Which biaxial strain in the (0001) plane gives Cu3Ge (P-6m2) the Fermi velocity I wanted

At what biaxial strain in the (0001) plane does Cu3Ge (P-6m2) reach a Fermi velocity of 9.658 ×10⁵ m/s, within 0.020 ×10⁵ m/s? I worked it out with PBEsol calculations in VASP 6.6.1. My runs are limited to -1.5, -0.75, 0, +0.75 and +1.5 %, with nothing in between.

I started at +0.75 % and got 9.796 ×10⁵ m/s. That is too high, and one run doesn't tell me which way to go, so I made a second run at 0 %. It gives 9.935 ×10⁵ m/s.

A straight line through the last two runs reaches the target at about +1.49 %. The nearest setting I can use is +1.5 %, which gives 9.649 ×10⁵ m/s. This is close enough to 9.658 ×10⁵ m/s, so no further runs were needed.